Search over 8 crystals that contain lithium for a band gap of 5.965 eV, to within 0.090 eV. Calculations: evGW@r2SCAN in VASP, one crystal at a time. Structures were relaxed beforehand with HSE06. Before starting, the mean atomic mass of each crystal is available, as follows.

```
candidate  structure  mean atomic mass (u)
Li2LaAlO4       C2/m                 30.47
Li8ZrSnO8       Amm2                 21.86
LiScO2          R-3m                 20.97
Li3NbO4        I-43m                 22.22
LiGaS2         I-42d                 35.20
Li8SnPbO8       Amm2                 28.30
Li8SiSnO8       Amm2                 18.35
Li3BiO4        I-43m                 36.72
```

Guide for the search: among crystals that contain lithium, the mean atomic mass and the band gap have mostly moved in opposite directions in earlier results, a higher mean atomic mass going with a smaller band gap.

Run 1: Li8SiSnO8, with a band gap of 7.262 eV. Too high, so next a crystal with a higher mean atomic mass: Li3NbO4 (mean atomic mass 22.22 u), which gives 7.000 eV. Since the last result is too high, tried Li8SnPbO8 (a higher mean atomic mass, 28.30 u) and got 4.871 eV. Search closed without a match. Going by the results so far and the rule used to guide the search, the crystal sought should have a mean atomic mass between 22.22 u and 28.30 u, but none of the untried candidates falls in that range. Closest result: Li3NbO4, at 7.000 eV.